Among 16 crystals of two elements, I searched for one with a transverse speed of sound within 0.07 km/s of 3.32 km/s, calculating the candidates one at a time with MACE-MPA-0 in MACE 0.3.16.

I already had the mean atomic mass for each candidate, as given below.

```json
[
  {"candidate": "NbRu3", "structure": "Cu3Au type", "mean atomic mass (u)": 99.0},
  {"candidate": "HfPt", "structure": "CsCl type", "mean atomic mass (u)": 186.8},
  {"candidate": "PdRh2", "structure": "Immm", "mean atomic mass (u)": 104.1},
  {"candidate": "Nb3C2", "structure": "Pnma", "mean atomic mass (u)": 60.5},
  {"candidate": "CrMo3", "structure": "Fm-3m", "mean atomic mass (u)": 85.0},
  {"candidate": "Ta2P3", "structure": "P-6m2", "mean atomic mass (u)": 91.0},
  {"candidate": "CuIr2", "structure": "I4/mcm", "mean atomic mass (u)": 149.3},
  {"candidate": "InAs", "structure": "wurtzite", "mean atomic mass (u)": 94.9},
  {"candidate": "Ni2Cu3", "structure": "C2/m", "mean atomic mass (u)": 61.6},
  {"candidate": "NiO", "structure": "R-3m", "mean atomic mass (u)": 37.3},
  {"candidate": "Ni2Rh", "structure": "CdI2 type", "mean atomic mass (u)": 73.4},
  {"candidate": "AlIr", "structure": "CsCl type", "mean atomic mass (u)": 109.6},
  {"candidate": "Ni3Pd", "structure": "Pmmm", "mean atomic mass (u)": 70.6},
  {"candidate": "PrCd3", "structure": "Fm-3m", "mean atomic mass (u)": 119.5},
  {"candidate": "ScZn5", "structure": "P6/mmm", "mean atomic mass (u)": 62.0},
  {"candidate": "Co3Se4", "structure": "Fd-3m", "mean atomic mass (u)": 70.4}
]
```

I relied on a trend seen in earlier results for crystals of two elements: where the mean atomic mass is higher, the transverse speed of sound mostly falls.

For the first candidate, NbRu3, the transverse speed of sound is 3.00 km/s. Too low, so I looked for a lower mean atomic mass and took CrMo3 (85.0 u). The result is 3.35 km/s. This crystal meets the target of 3.32 km/s, and I ended the search here.